We ask at which strain along [010] under uniaxial stress the transverse strain of AlGaIn2SbAs3 (Pmm2) reaches -0.54 %, within 0.05 %, and answer this with calculations using PW91 in VASP 6.6.1. We restrict the runs to -2, -1, +1 and +2 %, and no intermediate settings are computed.

At +1 %, the first calculation yields -0.28 %.

The value so far is too high. Since a crystal that is stretched in one direction usually shrinks across it, the search moves to +2 %, which gives -0.53 %. With this result inside the tolerance, the search concludes.